Among 11 crystals with the rock-salt structure, the aim is to find one with a maximum zone-centre phonon frequency without LO shift of 534.2 cm⁻¹, within 20.0 cm⁻¹. The maximum zone-centre phonon frequency without LO shift is calculated with r2SCAN+rVV10 in VASP, one candidate at a time. Previous calculations have determined the mean nearest-neighbour distance of all candidates. The table gives these results.

```
candidate,mean nearest-neighbour distance (Å)
ZrAs,2.7242
ScAs,2.7332
SnSb,3.0561
ScSb,2.9357
ScP,2.6541
ZrSi,2.6959
TiN,2.1159
ScBi,2.9992
SnAs,2.8652
SnP,2.7683
TaC,2.2311
```

For crystals with the rock-salt structure, the maximum zone-centre phonon frequency without LO shift has mostly decreased as the mean nearest-neighbour distance increased in earlier results. The choice of the next candidate follows this pattern.

The first candidate is SnP. Its maximum zone-centre phonon frequency without LO shift comes out as 131.6 cm⁻¹.

Since the result is too low, a candidate with a smaller mean nearest-neighbour distance is chosen. TiN has a mean nearest-neighbour distance of 2.1159 Å and gives 531.1 cm⁻¹.

This crystal meets the target of 534.2 cm⁻¹ within the tolerance. Two runs were needed in total.